This section seeks the biaxial strain in the (10-10) plane that brings the mean nearest-neighbour distance of GaN (wurtzite) to 1.9530 Å within 0.0005 Å, using a series of r2SCAN calculations in the unnamed code. The set of settings at which calculations were possible is limited to 0, +1, +2 and +3 %.

The first calculation, at 0 %, gives 1.9456 Å. The search has so far produced a value that is too low. As stretching a crystal usually moves its atoms apart, the next run is made at +2 %, which returns 1.9529 Å. The result is therefore within the tolerance, and the search concludes.